At which pressure does the Fermi velocity of Na3In (I4/mmm) reach 5.712 ×10⁵ m/s, within 0.030 ×10⁵ m/s? We answer this with PBE calculations in SIESTA. No setting other than 0, 2, 4 and 6 GPa can be sampled.

The search begins at 2 GPa, with a result of 6.028 ×10⁵ m/s. With the result above the target and only one point available, a run at 4 GPa tests the direction. It returns 6.241 ×10⁵ m/s. Linear estimation from the two latest runs gives about −1.0 GPa. The nearest available setting is 0 GPa, which returns 5.733 ×10⁵ m/s. This lies within the tolerance, and the search ends after three runs.

For reference, each run is listed below in order of execution.

| pressure (GPa) | mean Fermi velocity (×10⁵ m/s) |
|---|---|
| 2 | 6.028 |
| 4 | 6.241 |
| 0 | 5.733 |